Question: at which pressure does the lattice parameter a of La2ScGaO6 (P4/mmm) reach 3.9767 Å, within 0.0060 Å? We answer it with calculations using MACE-MPA-0 in MACE. The available settings are 0, 5, 10 and 20 GPa. There are no runs at any other setting.

The first calculation, at 0 GPa, yields 4.0114 Å. The value so far is too high. Since pressure usually shortens the lattice parameters, the next setting to try is 5 GPa, on the side that this points to. It gives 3.9740 Å. Inside the tolerance. The search finishes after two runs. Between the runs, interpolation puts exactly 3.9767 Å at roughly 4.64 GPa.